To find the strain along [0001] under uniaxial stress that gives Lu3Ga5Ni (P-62m) a uniaxial stress of -0.68 GPa (within 0.10 GPa), I ran a series of PBE calculations in VASP. Runs can be set up at -1, -0.5, +0.5 and +1 %, but not at any setting other than these.

Starting at +1 %, the calculation gives 1.43 GPa.

So far the result is too high, and because more stretching needs more tensile stress, the search moves to -0.5 %. That run gives -0.73 GPa.

That counts as a match for the target, and the search is finished after two runs.

Exactly -0.68 GPa would lie at about -0.465 %, judging by interpolation between the runs.